At which pressure does the band gap of AlSb (zinc blende) reach 1.011 eV, within 0.010 eV? We answer this with a series of PBEsol calculations in VASP. Because the runs could be performed only at 0, 2, 4 and 8 GPa, the search for the wanted value is restricted to these settings.

A first calculation at 0 GPa gives 1.133 eV.

With the first run at a limit of the range and its value too high, the search could move in one direction only. It turned next to 2 GPa, and the result was 1.074 eV.

Following a linear estimate of about 4.1 GPa from the last two runs, we take the closest available setting, 4 GPa, which gives 1.016 eV.

This lies within the tolerance, so the search ends here.